Target for this search: a volume per atom of 18.49 Å³ for WMo3Se4S4 (P3m1), within 0.07 Å³, set by choosing the biaxial strain in the (0001) plane. The runs are done with PBE+D3(BJ) in VASP. At present, the calculations can be carried out at -2.4, -1.2, 0, +1.2 and +2.4 % only.

The first run, at -1.2 %, gives 18.15 Å³.

The value so far is too low. Because stretching a crystal usually gives it more volume, the next run uses +1.2 %, which gives 18.87 Å³.

The linear estimate through the last two points is about -0.1 %. At 0 %, the nearest setting available, the result is 18.51 Å³.

This lies within the tolerance, so the search ends here.